For CuCN (P6mm), the density depends on the biaxial strain in the (11-20) plane. Runs with r2SCAN in VASP 6.6.1 are used to find where it equals 3.148 g/cm³, within 0.009 g/cm³. The settings open to calculation are -1.2, 0, +1.2 and +2.4 %.

A first calculation at -1.2 % gives 3.201 g/cm³.

The value so far is too high. It is known that stretching a crystal usually lowers its density. The next setting is therefore 0 %, on the side this points to. It gives 3.146 g/cm³.

This value is close enough to the target of 3.148 g/cm³. No further run is needed.

Interpolation puts the setting for exactly 3.148 g/cm³ at about -0.04 %.